Target: a mean nearest-neighbour distance of 2.3917 Å, tolerance 0.0400 Å, among 12 crystals that contain magnesium. The calculations use WC in ABINIT 10.8.3 and treat one candidate at a time. The table gives the known mean atomic mass of each candidate.

| candidate | structure | mean atomic mass (u) |
|---|---|---|
| MgBe2As2 | P-3m1 | 38.43 |
| KMgF3 | cubic perovskite | 24.08 |
| RbMgF3 | cubic perovskite | 33.35 |
| YMg | CsCl type | 56.61 |
| Ba2MgO3 | P-3m1 | 57.83 |
| MgIn | P4/mmm | 69.56 |
| MgS | rock salt | 28.18 |
| MgAgF3 | cubic perovskite | 37.83 |
| MgBe2N2 | P-3m1 | 14.07 |
| MgO | rock salt | 20.15 |
| MgAl | R-3m | 25.64 |
| MgAg3 | Cu3Au type | 86.98 |

Earlier results for crystals that contain magnesium show a trend: the mean atomic masses and mean nearest-neighbour distances mostly rise together. This trend steers the choice of the next candidate.

We start with MgBe2N2. Its mean nearest-neighbour distance comes out as 1.8518 Å. The result stays under the target. The next candidate, MgBe2As2, has a higher mean atomic mass (38.43 u) and gives 2.3819 Å. The value falls within the tolerance, which makes this the crystal the search looks for.